**Mean nearest-neighbour distance of Ni (fcc) versus share of Ni replaced by Al: search for a target value**

Runs with EAM in LAMMPS determine at which share of Ni replaced by Al the mean nearest-neighbour distance of Ni (fcc) comes to 2.688 Å, within 0.020 Å. Only the settings 0, 25, 75 and 100 % are accessible to the calculations.

Starting at 0 %, the result is 2.489 Å. With the value of the first run too low at the extreme setting, the search can proceed in one direction only. It continues with 75 %, giving 2.688 Å. This is within tolerance of the target, 2.688 Å, and the search ends after two runs.